Among 8 crystals that contain rubidium, which one has a mean nearest-neighbour distance of 3.0352 Å (within 0.0200 Å)? We compute candidates singly with revPBE+D3(BJ) in CP2K. The table below lists the known mean atomic mass of each candidate.

\begin{tabular}{lr}
\hline
candidate & mean atomic mass (u) \\
\hline
Rb2CdSnIBr5 (Pmmm) & 92.8 \\
Rb2InAgBr6 (Fm-3m) & 87.3 \\
RbNaO (P4/nmm) & 41.5 \\
Rb2InAgBr5Cl (I4mm) & 82.9 \\
RbI (rock salt) & 106.2 \\
Rb2SnPbBr6 (P4/mmm) & 97.6 \\
RbBr (rock salt) & 82.7 \\
Rb2SnPbI6 (P4/mmm) & 125.8 \\
\hline
\end{tabular}

Among crystals that contain rubidium, a higher mean atomic mass mostly goes with a larger mean nearest-neighbour distance, according to earlier results. This guides our choice of candidates. First we compute Rb2SnPbBr6 and find a mean nearest-neighbour distance of 3.1634 Å. Since the value is too high, we choose Rb2InAgBr6, with a lower mean atomic mass of 87.3 u, and obtain 2.9513 Å. A linear estimate from the last two results suggests a mean atomic mass of roughly 91.4 u. The closest remaining candidate is Rb2CdSnIBr5 (92.8 u), which yields 3.0619 Å. We now compare the remaining candidates with the range that the search rule and the results define: a mean atomic mass between 87.3 u and 92.8 u. None of them lies inside it, and the search closes here. The nearest value so far is 3.0619 Å, for Rb2CdSnIBr5.